This brief looks among 12 crystals that contain tin for one with a maximum zone-centre phonon frequency without LO shift of 706 cm⁻¹, with a tolerance of 30 cm⁻¹. Runs use SevenNet-0+D3(BJ) in SevenNet, one candidate at a time.

Each candidate's mean atomic mass is known in advance. The table gives it.

| candidate | mean atomic mass (u) |
|---|---|
| ZrHfSn2S8 (Pm) | 64 |
| Mg4Hf2SiSnN8 (P1) | 45 |
| Sn3N4 (P6_3/m) | 59 |
| In4SiSnO10 (Amm2) | 48 |
| KLaSn2O6 (Amm2) | 51 |
| SnSiO4 (F-43m) | 35 |
| SiSnCO6 (P2) | 28 |
| TiNiSn (half-Heusler) | 75 |
| SnSiO4 (C2) | 35 |
| CaSn2PbO6 (P4/mmm) | 58 |
| Zn4SiSnO8 (F-43m) | 38 |
| Sn3CO8 (C2) | 41 |

Earlier results for crystals that contain tin show that those with a higher mean atomic mass mostly have a lower maximum zone-centre phonon frequency without LO shift. I use this to guide the choice.

The first candidate is Mg4Hf2SiSnN8, and its maximum zone-centre phonon frequency without LO shift comes out as 791 cm⁻¹. That is too high, so I turn to a crystal with a higher mean atomic mass: KLaSn2O6, at 51 u. It gives 741 cm⁻¹. A linear estimate places the target at about 55 u in mean atomic mass. Among the remaining crystals, CaSn2PbO6 (58 u) is nearest. Its result is 799 cm⁻¹. CaSn2PbO6 moved the result further from the target, so the mean atomic mass alone is not a reliable guide. Since the result is above the target, the next candidate has a higher mean atomic mass. The choice is ZrHfSn2S8 (64 u), which gives 323 cm⁻¹. Drawing a straight line through the last two points, I expect the target at a mean atomic mass of roughly 59 u. I pick Sn3N4 (59 u) and get 727 cm⁻¹. This crystal fits the requirement. Search complete.